Among 8 crystals that contain gallium, the aim was a mean nearest-neighbour distance of 2.419 Å to within 0.020 Å. Each candidate was calculated in turn with PET-OMAD-S+D3(BJ) in UPET. For guidance, the mean atomic mass was already available for every candidate, as listed.

```
candidate	structure	mean atomic mass (u)
GaCuTeS	R3m	73.23
AlGa2In3AsN5	P3m1	54.65
Ga5As4P	R3m	67.93
GaIn2AsN2	Imm2	67.05
Ga2SbP	P-4m2	73.05
GaSb	zinc blende	95.74
AlGaIn4N6	Pc	53.34
GaAg2BSe4	I-4	76.52
```

The choice was guided by earlier results for crystals that contain gallium: a higher mean atomic mass mostly went with a larger mean nearest-neighbour distance.

For the first candidate, Ga5As4P, the mean nearest-neighbour distance came out as 2.395 Å. This was too low, so the next candidate had a higher mean atomic mass: Ga2SbP, at 73.05 u. It gave 2.428 Å. This crystal was the one sought, which ended the search.